We look for a volume per atom of 16.0 Å³, within 0.6 Å³, among 10 crystals that contain bismuth. Each candidate is calculated in turn with MACE-MPA-0 in MACE. The mean atomic mass of each candidate is already known and is listed below.

```
candidate       structure  mean atomic mass (u)
VBiSe4               Cmmm                  96.0
MnCdBi2            P4/nmm                 146.3
Ca2FeMoBi4          P-4m2                 133.5
Na2NbBiO6             R-3                  44.4
RbRu2BiO6          P4/mmm                  59.3
GaNi3Bi             P-6m2                  91.0
AlIn2Bi3             P3m1                 147.3
Sc2AlBi3            P-6m2                 124.0
Sc3Ge2BiTe4Se4       Pmm2                  94.0
LiPd4Bi2P          P4/mmm                 110.2
```

The choice is guided by a trend seen earlier for crystals that contain bismuth. Those with a higher mean atomic mass mostly show a larger volume per atom.

First calculated: Na2NbBiO6, giving 13.1 Å³.

The value falls short, so the next choice is RbRu2BiO6, with a higher mean atomic mass of 59.3 u. It comes out at 12.8 Å³.

RbRu2BiO6 does not follow the rule of thumb: its result is further from the target. Other factors besides mean atomic mass play a part, so we go on. Since the value lies below the target, we take GaNi3Bi, whose mean atomic mass is higher at 91.0 u. Its result is 15.8 Å³.

That matches the target 16.0 Å³ within the tolerance, and the search ends after three runs.